Using r2SCAN in the unnamed code, we calculate the basal-plane lattice thermal conductivity at 300 K of 11 crystals that contain arsenic in sequence until one reaches 10.9 W/(m K) within 2.0 W/(m K). Each candidate's mean atomic mass, known in advance, is given in the table.

```
candidate,structure,mean atomic mass (u)
Ga3In2As2P3,R3m,68
Al6As5P,P3m1,47
Ga2In4Sb3As3,P3m1,99
Al5As3P2,R3m,42
Ga6As5P,P3m1,69
Ga5SbAsP3,R3m,64
In4SbAsP2,I-42m,90
In6As5P,P3m1,91
Ga3InSb2As2,P3m1,90
AlGa2In2As5,I-4m2,77
Al3Ga3Sb5As,P3m1,81
```

Among crystals that contain arsenic, previous calculations indicate that those with a higher mean atomic mass tend to have a lower basal-plane lattice thermal conductivity at 300 K. The search uses this trend.

We start with Al3Ga3Sb5As, which gives 28.4 W/(m K). Too high: the next candidate needs a higher mean atomic mass. In6As5P, at 91 u, yields 25.4 W/(m K). This is too high, so a crystal with a higher mean atomic mass follows: Ga2In4Sb3As3, with 99 u. It gives 10.6 W/(m K). With the target of 10.9 W/(m K) met, this crystal is the one sought, found after three runs.